Choosing the biaxial strain in its plane that gives ZnSn3O4 (single layer) a target film height

This search seeks the biaxial strain in its plane for which the film height of ZnSn3O4 (single layer) equals 2.350 Å within 0.007 Å. All runs are PBEsol calculations in VASP 6.6.1. Only the settings 0, +1.5, +3 and +4.5 % are available for calculation.

The first run, at 0 %, gives 2.391 Å.

At the starting setting, which lies at one end of the range, the value came out too high. All remaining candidates lie on one side of this setting. Of these, +1.5 % was run next. Its result is 2.350 Å.

This is within the tolerance. The search is complete.